This page records a search among 14 crystals of three elements for an estimated Vickers hardness of 5.6 GPa, with a tolerance of 0.3 GPa. Each candidate is calculated in turn with PET-OMAD-S in UPET 0.3.1.

We already have the bulk moduli of all the candidates from earlier work:

```
candidate,structure,bulk modulus (GPa)
InAlSb2,R3m,47.05
B3SbAs2,I-4m2,120.28
AlIn2As3,P3m1,56.95
GaAlAs2,P-4m2,65.18
GaBP2,R3m,108.42
Al4As3N,P-43m,88.93
In3AsN2,I-4m2,95.35
AlIn3Sb4,I-42m,42.97
In2BSb3,I-4m2,54.90
AlIn2Sb3,Imm2,45.43
Si2GeSn,P-4m2,65.75
SiGe2Sn3,Imm2,52.05
Al4AsP3,P-43m,78.48
AlIn3As4,P-43m,56.99
```

Earlier results for crystals of three elements show that those with a higher bulk modulus mostly have a higher estimated Vickers hardness, which guides the choice. We start with AlIn2Sb3, which gives 3.4 GPa. Too low, then, so we look for a higher bulk modulus and pick Si2GeSn (65.75 GPa). The result is 5.5 GPa. The result meets the target of 5.6 GPa, so this is the crystal we wanted.